**Determination of the share of Te replaced by Se at which PbTe (rock salt) attains a target volume per atom**

The share of Te replaced by Se at which the volume per atom of PbTe (rock salt) reaches 33.44 Å³, within 0.30 Å³, was sought by calculations at the PBE level with VASP. The accessible settings are restricted to 0, 25, 50, 75 and 100 %, and no runs are possible at any other value.

The search was started at 25 %. The result was 34.05 Å³.

With the value above the target and only one run available, a second point was required. At 50 %, 32.75 Å³ was obtained.

The search is ended without a suitable setting. For the neighbouring settings 25 % and 50 %, results on either side of 33.44 Å³ were obtained, and neither lies within the tolerance. The nearest result, 34.05 Å³, was given by 25 %. Linear interpolation between the two places the target at about 37 %.